# The pressure at which Li3Sb (P6_3/mmc) reaches a target band gap

Which pressure yields a band gap of 0.71 eV (within 0.01 eV) for Li3Sb (P6_3/mmc)? We answer with r2SCAN calculations in GPAW 26.7.0. Only 0, 1.5, 3 and 4.5 GPa are available as settings for the runs.

The search begins at 4.5 GPa, which gives 0.64 eV.

We start at the end of the available settings, and the value comes out too low. The remaining settings all lie on one side, so we take 3 GPa next and find 0.71 eV.

That is close enough to the target 0.71 eV, and the search ends. It takes two runs in total.